### Finding the biaxial strain in the (0001) plane that gives YSi2 (P6/mmm) a chosen density

We want to find the biaxial strain in the (0001) plane at which YSi2 (P6/mmm) has a density of 4.20 g/cm³, with a tolerance of 0.01 g/cm³. To do this, we run PET-OMAD-S calculations in UPET at several settings. The available settings are 0, +1, +2 and +3 %. Any answer therefore has to be one of these values.

A first run at 0 % returns 4.32 g/cm³. The result so far is too high. Since stretching a crystal usually lowers its density, the next setting should lie on the side that corrects this, so we ran +1 %, which gave 4.26 g/cm³. A straight line through the last two runs reaches the target at about +2.0 %. The nearest available setting is +2 %, which gives 4.20 g/cm³. That is close enough to the target of 4.20 g/cm³, and no further runs were needed. In total the search took three runs.